Crystals that contain carbon screened for density

Goal: find, among 12 crystals that contain carbon, a crystal whose density is within 0.300 g/cm³ of 10.013 g/cm³. The density of each candidate is calculated separately with PBE in CP2K. Known values of mean atomic mass for all candidates:

```
candidate,mean atomic mass (u)
Hf2CO (R-3m),96
Ge3C (P6_3mc),57
Si3Ge4Pb2C (R3m),80
Zr5C2N3 (C2/m),52
HfWC2 (Pmm2),97
Si2CO6 (C222),18
MoC (NiAs type),54
Hf5P4C (R-3m),103
TaSiC2 (R3m),58
V3CN2 (R32),32
TaWC2 (P3m1),97
Nb4V2C3 (P-3m1),57
```

Within crystals that contain carbon, earlier results link a higher mean atomic mass to a higher density in most cases. Candidates are chosen with this in mind.

For TaSiC2, the first candidate, the density comes out at 7.854 g/cm³. To bring the value up, Si3Ge4Pb2C is chosen for its higher mean atomic mass of 80 u. It yields 5.676 g/cm³. The result for Si3Ge4Pb2C moved away from the target, against the rule of thumb, so the mean atomic mass is not all that counts. The search continues. Since the value is below the target, the next candidate has a higher mean atomic mass: Hf5P4C at 103 u, giving 10.200 g/cm³. This crystal fits the requirement within the tolerance, which completes the search after three runs.